### Which of the crystals that contain gadolinium has the wanted bulk modulus

Goal: a bulk modulus of 113.7 GPa, with a tolerance of 4.0 GPa. Candidates: 15 crystals that contain gadolinium. Method: PBEsol in VASP, one crystal per run.

The volume per atom of every candidate is known from earlier calculations and listed below.

<table>
<tr><th>candidate</th><th>structure</th><th>volume per atom (Å³)</th></tr>
<tr><td>GdP</td><td>rock salt</td><td>22.587</td></tr>
<tr><td>GdCN2F</td><td>Cmcm</td><td>11.807</td></tr>
<tr><td>GdSb</td><td>rock salt</td><td>29.401</td></tr>
<tr><td>GdBi</td><td>rock salt</td><td>31.165</td></tr>
<tr><td>GdMg</td><td>CsCl type</td><td>27.006</td></tr>
<tr><td>GdMn</td><td>CsCl type</td><td>21.068</td></tr>
<tr><td>GdIn3</td><td>Cu3Au type</td><td>24.042</td></tr>
<tr><td>GdS</td><td>rock salt</td><td>21.061</td></tr>
<tr><td>Gd2SeO2</td><td>P-3m1</td><td>17.537</td></tr>
<tr><td>GdCd</td><td>CsCl type</td><td>25.608</td></tr>
<tr><td>GdZn</td><td>CsCl type</td><td>22.123</td></tr>
<tr><td>GdIn</td><td>CsCl type</td><td>26.247</td></tr>
<tr><td>GdAs</td><td>rock salt</td><td>24.455</td></tr>
<tr><td>Gd2O3</td><td>P-3m1</td><td>13.874</td></tr>
<tr><td>GdPt3</td><td>Cu3Au type</td><td>16.982</td></tr>
</table>

For crystals that contain gadolinium, a larger volume per atom has mostly come with a lower bulk modulus in earlier results, and the choice uses this.

1. The first candidate is Gd2O3. Its bulk modulus comes out as 145.1 GPa.
2. The last result is above the target, so the search moves to a larger volume per atom. GdPt3, with 16.982 Å³, gives 194.6 GPa.
3. The result for GdPt3 moved away from the target, against the rule of thumb. Volume per atom is not all that counts. To bring the value down, the next candidate has a larger volume per atom: GdMg (27.006 Å³). It returns 40.4 GPa.
4. Joining the last two results by a straight line points to a volume per atom of roughly 22.241 Å³. GdZn lies nearest with 22.123 Å³ and yields 61.7 GPa.
5. Too low. A crystal with a smaller volume per atom comes next: Gd2SeO2, at 17.537 Å³. It gives 115.2 GPa.

This is the crystal that was looked for.